# Search of films with (100) faces for a wanted work function

Among 16 films with (100) faces, which one reaches a work function of 3.94 eV, within 0.04 eV? Candidates are calculated one by one with PBEsol in GPAW.

Based on earlier calculations, the candidates have the following mean nearest-neighbour distance:

```
candidate        crystal structure                     film  mean nearest-neighbour distance (Å)
Al3Co2(100)                   C2/m                    3.7 Å                               2.3555
GaSn2Pb2(100)                 P2/c                   12.2 Å                               2.8617
Na2AlTlSi2(100)                  –   8 Å, Tl at the surface                               2.7253
WMoSi2Ge2(100)                   –   8 Å, Ge at the surface                               2.6035
Pt4Si3Ge(100)                    –  11 Å, Ge at the surface                               2.4293
NiPtW(100)                    Imm2                    5.4 Å                               2.4952
MgPb(100)                     Pmma                   13.3 Å                               3.1713
MnP(100)                      Pnma                   10.3 Å                               2.2594
NbAs(100)                   I4_1md                    3.4 Å                               2.5028
Mn2As(100)                  P4/nmm                    5.3 Å                               2.4084
AlNi3Ge2(100)                    –   8 Å, Al at the surface                               2.3385
Zr2Hf2CuAu(100)               C2/m                   22.5 Å                               2.8338
TiNbGe2(100)                  Cmmm                    7.2 Å                               2.6092
NbW(100)                      Cmmm                    6.4 Å                               2.6425
Si2Sn(100)                  I4/mmm                    8.3 Å                               2.6307
FeCoSi2(100)                  P2_1                    4.4 Å                               2.2730
```

Going by earlier results for films with (100) faces, those with a larger mean nearest-neighbour distance mostly have a smaller work function. This guides which one to try.

I began with AlNi3Ge2(100) and got a work function of 4.25 eV.

To bring the value down, NbAs(100) is next, as its mean nearest-neighbour distance is larger (2.5028 Å). The result is 4.91 eV.

Against expectation, NbAs(100) lands further from the target, which shows that mean nearest-neighbour distance isn't the only factor. Since the result is above the target, I picked GaSn2Pb2(100), with a larger mean nearest-neighbour distance of 2.8617 Å, and got 3.85 eV.

The last two results, joined by a straight line, reach the target at a mean nearest-neighbour distance of about 2.8312 Å. So next is Zr2Hf2CuAu(100), with 2.8338 Å, giving 3.96 eV.

This crystal matches 3.94 eV within tolerance, which ends the search.